The task was to find which of 9 crystals of space group I-42m that contain germanium had a density of 8.52 g/cm³, within 0.20 g/cm³. The density was calculated with LDA in VASP for one candidate at a time. The mean atomic mass of each candidate was already known and is listed below.

```
candidate     mean atomic mass (u)
Hg2GeSe4                     112.8
SrLi2GeS4                     37.8
NbGa4Fe2WGe4                  79.8
Zn2GeS4                       47.4
Zn2GeSe4                      74.2
Ga4Fe2WMoGe4                  80.1
CrGa4Fe2WGe4                  76.4
ZnCu2GeTe4                    96.9
Si7Ge                         33.7
```

Among crystals of space group I-42m that contain germanium, earlier results indicated that the density was mostly higher where the mean atomic mass was higher. The search was guided by this.

1. We started with Ga4Fe2WMoGe4, which gave 8.75 g/cm³.
2. The result was above the target, and we moved to a lower mean atomic mass with CrGa4Fe2WGe4 (76.4 u), which gave 8.65 g/cm³.

This crystal met the requirement, and no further candidates were checked.